### Screening crystals that contain arsenic for a target refractive index

The aim is to find, among 8 crystals that contain arsenic, one with a refractive index of 1.687, within 0.050. We calculate the refractive index for one candidate at a time with PBE+D3(BJ) in the unnamed plane-wave code. The table below lists the band gap of each candidate, as found in earlier calculations.

```
candidate,structure,band gap (eV)
LiAsBr4,C2/m,1.94
LiAsF4,C2/m,2.65
BiAsF10,P4/m,2.40
AsCl5,P2_1/c,1.37
AsF5,I4/m,3.93
LiAsI4,C2/m,1.38
AsH4F,Cmc2_1,4.90
BAs,zinc blende,1.18
```

For crystals that contain arsenic, earlier results point to a rule: a larger band gap usually means a lower refractive index. That guides the choice of candidates. The search begins with AsCl5, at 1.768. The result is above the target, so the next candidate should have a larger band gap. LiAsI4, with 1.38 eV, comes out at 2.763. LiAsI4 didn't behave as the rule of thumb suggests, and the result drifted from the target. Other factors besides the band gap matter here, and we keep going. Since that is too high, we pick AsF5, whose band gap is larger at 3.93 eV. Its result is 1.445. Too low. We move to a smaller band gap and try LiAsF4 (2.65 eV), which gives 1.656. So this is the crystal we were looking for.